## Which of the crystals that contain chromium comes closest to the wanted minimum direct gap

The question here is which of 10 crystals that contain chromium has a minimum direct gap of 2.57 eV, within 0.10 eV, where the minimum direct gap is calculated with r2SCAN in VASP 6.6.1 one candidate at a time. Below is the mean nearest-neighbour distance of every candidate as obtained in earlier calculations.

| candidate | structure | mean nearest-neighbour distance (Å) |
|---|---|---|
| LaCrSe3 | R-3c | 2.6204 |
| CrMoO6 | Amm2 | 1.6861 |
| MgCr2O4 | I4_1/amd | 1.9717 |
| Cr2O3 | R-3c | 1.9657 |
| Sr2CrN3 | P-1 | 2.0492 |
| LaCrS3 | R-3c | 2.4878 |
| K3NaCr2O8 | P-3m1 | 1.9231 |
| Cr4Se3S3 | R3 | 2.4374 |
| Na2CrO4 | Cmcm | 1.8406 |
| CrSi2 | P6_422 | 2.4529 |

To pick candidates, we rely on what earlier results for crystals that contain chromium show: those with a larger mean nearest-neighbour distance mostly have a smaller minimum direct gap.

1. For LaCrS3, the first candidate, the calculation yields 0.77 eV.
2. Below target. A candidate with a smaller mean nearest-neighbour distance is taken: Cr2O3, mean nearest-neighbour distance = 1.9657 Å, giving 2.54 eV.

Since the result agrees with the target value, 2.57 eV, within the tolerance, this is the crystal we wanted.